**Finding the thickness of a film with (0001) faces that gives VSi2 (P6_222) a set density of states near the Fermi level**

The thickness of a film with (0001) faces is sought at which the density of states near the Fermi level of VSi2 (P6_222) comes to 0.84 states/eV per atom (tolerance 0.01 states/eV per atom). Method: PBE in VASP. The search is restricted to the settings 6.4, 8.5, 10.6 and 12.7 Å.

The first run, at 6.4 Å, gives 1.11 states/eV per atom. Since the first run, at an end setting, already gave a value that is too high, only one side is left. Next: 8.5 Å, giving 1.00 states/eV per atom. Not far enough yet. Further on, at 10.6 Å, the result is 0.91 states/eV per atom. Still short of the target, so the next run goes further, to 12.7 Å, and gives 0.84 states/eV per atom. This is within the tolerance of the target, so the search ends.